Let's find which pressure brings the lattice parameter c of Zr3TiO8 (Amm2) to 10.07 Å, within 0.01 Å. The calculations use PBEsol in Quantum ESPRESSO. The set of possible runs is limited to 0, 4, 8 and 12 GPa.

The first run, at 4 GPa, gives 10.24 Å. The current value is too high. It is known that pressure usually shortens the lattice parameters. Following that, the next setting is 8 GPa, with a result of 10.15 Å.

A linear estimate from the last two points puts the target near 11.6 GPa. So we go to 12 GPa, the closest available setting, and get 10.07 Å. That is within the tolerance, so the search ends here, after three runs.